At which strain along [100] under uniaxial stress does the uniaxial stress of HfPtS4 (P2/m) reach -0.564 GPa, within 0.090 GPa? This is answered here by calculations with PBE+D3(BJ) in VASP 6.6.1. For reference, the available settings are -2, -1, +1 and +2 %, and no others.

We begin at -2 %, which gives -0.836 GPa.

It is known that more stretching needs more tensile stress. With the current value too low, the next setting to try is +1 %, which yields 0.357 GPa.

A straight line through the last two runs reaches the target at about -1.3 %. The nearest available setting is -1 %, which gives -0.396 GPa.

The search ends without a match. The target of -0.564 GPa lies between the results for -2 % and -1 %, two neighbouring settings, but neither is within the tolerance. The closest is -1 %, with -0.396 GPa. A straight line between the two results reaches the target at about -1.4 %.

Each run mentioned above is listed here, from first to last.

| strain (%) | uniaxial stress (GPa) |
|---|---|
| -2 | -0.836 |
| 1 | 0.357 |
| -1 | -0.396 |